Using CP2K at the PBE+D3(BJ) level, we searched for the strain along [11-20] under uniaxial stress giving CsLaNF (R3m) a transverse strain of -0.82 %, within 0.08 %. Only -3, -1.5, +1.5 and +3 % can be used as settings for the runs.

We started at -1.5 %, which gives 0.42 %.

A crystal that is stretched in one direction usually shrinks across it, as is well established. With the value too high, the search moves to +3 % and obtains -0.82 %.

That meets the tolerance, and the search finishes after two runs.